The search runs over 10 crystals that contain lanthanum. The target elastic constant C13 is 55 GPa, within 4 GPa. One candidate at a time gets a PET-OMat-S calculation in UPET 0.3.1. First, the known values. Earlier calculations give each candidate's mean nearest-neighbour distance, as listed here.

| candidate | structure | mean nearest-neighbour distance (Å) |
|---|---|---|
| La2Pt3Ru3B4 | P6/mmm | 2.33 |
| Li6LaSc | R-3m | 2.93 |
| NaLaPI | P4/mmm | 3.03 |
| LaZn2Re | P4/mmm | 2.68 |
| La2TiGaO6 | P4/mmm | 2.12 |
| La2ZnRh | P4/mmm | 3.15 |
| LaAl2BiO6 | P4/mmm | 2.05 |
| LaLuH6 | R-3m | 2.21 |
| La5Pb3Br | P6_3/mcm | 3.29 |
| KLaTeS | R3m | 3.12 |

We can lean on earlier results for crystals that contain lanthanum. In those, the elastic constant C13 is mostly lower where the mean nearest-neighbour distance is larger. So we pick candidates with that in mind.

We start with NaLaPI. The result is 9 GPa. The value is below the target. Next comes a crystal with a smaller mean nearest-neighbour distance: LaZn2Re, at 2.68 Å. Its result is 84 GPa. The last two results define a straight line. That line reaches the target near a mean nearest-neighbour distance of 2.82 Å. So we take Li6LaSc, at 2.93 Å, and get 16 GPa. Look at the window first. By our rule and the results, the mean nearest-neighbour distance we want sits between 2.68 Å and 2.93 Å. Now look at what is left to try. Nothing untried lands between those two values. The nearest result came from LaZn2Re, with 84 GPa.